Using PBE in VASP, we calculate the ionisation energy of 11 films that contain magnesium one at a time until one reaches 7.12 eV, within 0.20 eV. We begin from the mean nearest-neighbour distances obtained in earlier calculations, shown for each candidate in the table that follows.

| candidate | crystal structure | film | mean nearest-neighbour distance (Å) |
|---|---|---|---|
| MgSiO3(11-20) | R3c | 7.3 Å | 1.732 |
| MgZn2CdO4(010) | Cm | 5.1 Å | 1.954 |
| KMgSb(100) | P4/nmm | 4.8 Å | 3.007 |
| Mg2Sn2TeC2S(11-20) | – | 8 Å, S at the surface | 2.270 |
| Mg3Br4F2(100) | I4/mmm | 11.8 Å | 2.273 |
| KMgAs(100) | P4/nmm | 6.9 Å | 2.915 |
| La2MgTiO6(010) | P2_1/c | 8.5 Å | 2.036 |
| MgNb2O6(100) | P-42_1m | 9.5 Å | 1.879 |
| Mg3Te2Se(10-10) | P6_3mc | 11.7 Å | 2.664 |
| MgF2(101) | rutile | 5.2 Å | 1.940 |
| MgAl2N2(11-20) | R-3m | 4.5 Å | 1.889 |

Earlier results for films that contain magnesium show that those with a larger mean nearest-neighbour distance mostly have a lower ionisation energy, and we use this to guide the choice of the next candidate.

The first candidate is Mg3Te2Se(10-10), whose ionisation energy comes out at 5.67 eV. The value is too low. A smaller mean nearest-neighbour distance should help, so we take Mg3Br4F2(100), whose mean nearest-neighbour distance is 2.273 Å, and obtain 7.25 eV. That is the answer: Mg3Br4F2(100), with a value of 7.25 eV, meets the target of 7.12 eV, found after two runs.